The task: find, among 10 crystals of space group F-43m that contain oxygen, a crystal whose effective hole mass is 0.31 mₑ, within 0.03 mₑ. Each candidate gets its own PBE calculation in CP2K. All structures here are relaxed beforehand with PBEsol.

The table lists the band gap of every candidate, taken from earlier calculations.

| candidate | band gap (eV) |
|---|---|
| Sc4ZnCdO8 | 3.1 |
| HfTiSnPbO6 | 2.1 |
| BaHfTiSnO6 | 2.3 |
| MgAl4CdO8 | 3.6 |
| Mg4SiPbO8 | 2.0 |
| Zr6SnPbO8F12 | 2.4 |
| KLaNbBiO6 | 1.4 |
| Li5SbO | 0.8 |
| Li5AsO | 0.4 |
| Li5PO | 0.7 |

The choice follows a trend seen in earlier results for crystals of space group F-43m that contain oxygen. Those with a larger band gap mostly have a larger effective hole mass.

Our first choice, Sc4ZnCdO8, yields 0.94 mₑ. That is too high, so we turn to a crystal with a smaller band gap: BaHfTiSnO6, with 2.3 eV. It gives 0.82 mₑ. We need a lower value, so we choose KLaNbBiO6, with a smaller band gap of 1.4 eV. Its result is 0.33 mₑ. So this is the crystal we want. The search takes three runs in total.